Here we search for a volume per atom of 30.402 Å³, within 0.700 Å³, among 16 crystals that contain gallium. Candidates are calculated one at a time with PET-OMAD-S in UPET. For every candidate, the mean atomic mass is known in advance. Here are the values:

<table>
<tr><th>candidate</th><th>mean atomic mass (u)</th></tr>
<tr><td>Al2GaIn2Sb5 (Cm)</td><td>96.2</td></tr>
<tr><td>GaCd2AgSe4 (I-42m)</td><td>89.8</td></tr>
<tr><td>Al3Ga2SbAs4 (R3m)</td><td>64.2</td></tr>
<tr><td>Al3GaAg4S8 (C2)</td><td>52.4</td></tr>
<tr><td>Ti3V3GaGe (R3)</td><td>54.8</td></tr>
<tr><td>Al4GaIn5Sb8As2 (C2)</td><td>93.8</td></tr>
<tr><td>GaN (wurtzite)</td><td>41.9</td></tr>
<tr><td>AlGa2InP4 (P-42m)</td><td>50.6</td></tr>
<tr><td>Ga3As2P (Imm2)</td><td>65.0</td></tr>
<tr><td>Ga2BP3 (P3m1)</td><td>40.5</td></tr>
<tr><td>CaGa2P2 (P6_3/mmc)</td><td>48.3</td></tr>
<tr><td>AlGaNi2 (Heusler)</td><td>53.5</td></tr>
<tr><td>Al5GaSb6 (P3m1)</td><td>77.9</td></tr>
<tr><td>Ga5P4N (Imm2)</td><td>48.7</td></tr>
<tr><td>GaAu (P2_13)</td><td>133.3</td></tr>
<tr><td>Ga2CS (P3m1)</td><td>45.9</td></tr>
</table>

Earlier results tell us something useful here: among crystals that contain gallium, the volume per atom is mostly larger when the mean atomic mass is higher. The choice of candidates follows this trend.

Our first run is for Al3GaAg4S8, which gives 20.748 Å³. We need a higher result, which points to a higher mean atomic mass. Al4GaIn5Sb8As2, with 93.8 u, gives 30.302 Å³. That is close enough to the target of 30.402 Å³, so the search ends with this crystal after two runs.